Determination of the biaxial strain in the (001) plane at which W3MoO12 (Pmm2) attains a target volume per atom

The question addressed was at which biaxial strain in the (001) plane the volume per atom of W3MoO12 (Pmm2) attains 14.59 Å³, within 0.02 Å³. It was answered by PBE calculations performed with VASP. No runs can be carried out except at 0, +0.75, +1.5 and +2.25 %.

The first run, at +2.25 %, gave 14.73 Å³. So far the result is too high. It is known that stretching a crystal usually gives it more volume. Accordingly, +0.75 % is chosen as the next setting, and 14.48 Å³ is obtained.

According to a straight line through the last two runs, the target lies at about +1.41 %. The closest setting available, +1.5 %, gave 14.60 Å³. The target of 14.59 Å³ is thus met within the tolerance, and the search is ended after three runs.